**Dependence of the minimum optical phonon frequency of HfSiC2 (P3m1) on biaxial strain in the (11-20) plane**

For HfSiC2 (P3m1), the biaxial strain in the (11-20) plane is sought that gives a minimum optical phonon frequency of 25.70 cm⁻¹, with a tolerance of 0.40 cm⁻¹. All runs use PBE in the unnamed code. Only the settings -1.5, -1, -0.5 and 0 % are available for the calculations.

At 0 % the first result is 33.64 cm⁻¹. The first run used an end setting of the range and its result was too high, so only settings on one side remain. The next is -0.5 %, which gives 31.54 cm⁻¹. Drawing a straight line through the two latest results puts the target near -1.89 %, so the next run is at -1.5 %. It gives 25.62 cm⁻¹. With this result inside the tolerance, the search is concluded.

All calculations performed are summarised in the following table, in chronological order.

| strain (%) | min. optical phonon at Γ (cm⁻¹) |
|---|---|
| 0 | 33.64 |
| -0.5 | 31.54 |
| -1.5 | 25.62 |